**Which thickness of a film with (11-20) faces gives Zn4TeSe2S (P3m1) the required electron affinity**

We search for the thickness of a film with (11-20) faces that brings the electron affinity of Zn4TeSe2S (P3m1) to 3.56 eV within 0.03 eV, using r2SCAN+rVV10 in VASP. Before these runs, PBE relaxes each crystal structure. The available runs cover 4.1, 6.1, 8.2 and 10.2 Å and no settings in between.

We start at 6.1 Å and obtain 3.45 eV. With the value too low and only one run done, we test 4.1 Å to find the direction. It returns 3.03 eV. The change goes the wrong way. The next run, at 10.2 Å on the other side, gives 3.64 eV. Since the results at 6.1 Å and 10.2 Å bracket the target, we try 8.2 Å, which lies in between, and get 3.54 eV. That result meets the tolerance, and the search ends after four runs.